### Search for a target maximum zone-centre phonon frequency without LO shift among crystals of four elements

I was looking for one among 13 crystals of four elements with a maximum zone-centre phonon frequency without LO shift of 293.4 cm⁻¹, to within 20.0 cm⁻¹. Each candidate was calculated in turn in VASP using PBEsol. Earlier calculations had given the bulk modulus for every candidate, listed below.

```
candidate,structure,bulk modulus (GPa)
ScGaBi2O6,R-3,114.88
Al2GaBi2P,Imm2,51.96
Ba2TiSnO6,P4/mmm,164.27
Ga3InSbAs3,Amm2,58.80
MnFeNiPd,P4mm,177.32
SrCaTi2O6,Fm-3m,187.38
Sr2InPO6,Fm-3m,175.39
Cs2PdBr3Cl,Amm2,10.06
MgHg2SeS2,P3m1,54.99
TiAlRhRu,P4mm,221.57
TaNbW2O8,Cmm2,275.03
Be2SiSnP4,I-4,86.86
CaMgAsBr,Pmm2,21.63
```

In earlier results for crystals of four elements, the maximum zone-centre phonon frequency without LO shift was mostly higher when the bulk modulus was higher, which I used to pick the next candidate.

I started with Be2SiSnP4, which gave 620.0 cm⁻¹. Since the value was too high, I went for Cs2PdBr3Cl, with a lower bulk modulus of 10.06 GPa. It came out at 305.0 cm⁻¹. That matched the target of 293.4 cm⁻¹ within the tolerance, which made this crystal the answer.